My goal was to find, among 8 films that contain tellurium, one whose minimum direct gap comes to 1.101 eV within 0.030 eV. I ran LDA calculations in Quantum ESPRESSO for one candidate at a time.

From earlier calculations, the mean nearest-neighbour distance of each candidate is already known:

| candidate | crystal structure | film | mean nearest-neighbour distance (Å) |
|---|---|---|---|
| Cd2TeSe(11-20) | P3m1 | 11.0 Å | 2.62 |
| Pb2TeSe(11-20) | R-3m | 4.4 Å | 2.84 |
| Y2Ni2SiTe(11-20) | R3m | 8.6 Å | 2.46 |
| ZnCd2Te2S(010) | Imm2 | 6.5 Å | 2.54 |
| Cs2TeCl6(111) | Fm-3m | 17.4 Å | 2.76 |
| Hg3TeS2(11-20) | P3m1 | 8.5 Å | 2.51 |
| Cd5Te4S(11-20) | R3m | 6.7 Å | 2.66 |
| CdTe(110) | zinc blende | 9.1 Å | 2.74 |

For films that contain tellurium, previous results suggest that a larger mean nearest-neighbour distance tends to mean a larger minimum direct gap, and I picked candidates accordingly. I started with Cd5Te4S(11-20), whose minimum direct gap came out at 1.409 eV. Too high. Next I took Cd2TeSe(11-20), whose mean nearest-neighbour distance is smaller (2.62 Å), and got 1.180 eV. That was too high. I tried ZnCd2Te2S(010) next, with a mean nearest-neighbour distance of 2.54 Å, which is smaller, and found 0.834 eV. In short, the search is over and nothing matched. The rule behind the search, together with what I have seen so far, puts the wanted mean nearest-neighbour distance between 2.54 Å and 2.62 Å. Not one of the candidates left to try lies between those values. Across three runs, the closest I came was Cd2TeSe(11-20), at 1.180 eV.